Goal: the biaxial strain in the (0001) plane where TaS2 (R3m)'s minimum optical phonon frequency comes to 240.4 cm⁻¹, within 1.0 cm⁻¹. Calculations are done with r2SCAN+D3(BJ) in the unnamed plane-wave code. Runs are possible only at -2, -1, 0, +1 and +2 %.

At +2 %, the first run gives 221.6 cm⁻¹. Run one used an end setting and came out too low. That leaves settings on one side only. Next is +1 %, which gives 227.3 cm⁻¹. A linear estimate from the last two runs gives about -1.3 %. The closest setting we can use is -1 %. The result is 237.0 cm⁻¹. From the last two runs, a straight line puts the target at about -1.7 %. The nearest setting is -2 %. There we get 240.9 cm⁻¹. This is within the tolerance. The search ends.